To settle which share of Cd replaced by Hg yields a lattice parameter b of 4.4424 Å for ZnCd5Te3Se3 (Cm), within 0.0010 Å, a series of r2SCAN calculations was run in VASP. Runs are available at 0, 20, 60, 80 and 100 % and at no other settings.

A first calculation at 20 % yields 4.4356 Å. The result lies below the target. To find out which way to go, a second run is made at 0 %, and it gives 4.4318 Å.

Fitting a straight line to the last two points puts the target near 56 %. At 60 %, the nearest setting available, the result is 4.4419 Å. The result sits close enough to the target to count as a hit, and the search finishes after three runs.